## Finding the strain along [0001] under uniaxial stress at which GaIn2AsN2 (P3m1) reaches a given density

Runs with PET-OMAD-S in UPET 0.3.1 were made to find the strain along [0001] under uniaxial stress at which GaIn2AsN2 (P3m1) had a density of 6.37 g/cm³, within 0.01 g/cm³. Only the settings -2, -1, 0, +1 and +2 % were available for the runs.

The first run, at 0 %, gave 6.33 g/cm³. The current value was too low, and stretching a crystal usually lowers its density. Accordingly, -1 % was chosen as the next setting. Its run gave 6.35 g/cm³. A linear estimate from the last two runs put the target at about -2.0 %, so the next run was made at the nearest available setting, -2 %. It gave 6.37 g/cm³. This met the tolerance, and no further runs were needed. In total, three runs were made.